This section records a search for the pressure that brings the change in volume per atom of Os (hcp) to −0.3 %, with a tolerance of 0.1 %. All runs use PBEsol in CP2K 2026.2. Calculations are available only at the following settings: 1.5, 3, 4.5 and 6 GPa.

The first run, at 3 GPa, gives −0.7 %. This is too low, and one run does not show which way to move, so a second run is made at 6 GPa. It gives −1.3 %. A linear estimate from the last two runs puts the target at about 1.0 GPa. The closest setting available is 1.5 GPa, and it gives −0.3 %. This value is acceptable, being within the tolerance, and the search concludes with three runs in all.

The following table gives each of these runs in turn, in the order in which they were carried out.

| pressure (GPa) | change in volume (%) |
|---|---|
| 3 | −0.7 |
| 6 | −1.3 |
| 1.5 | −0.3 |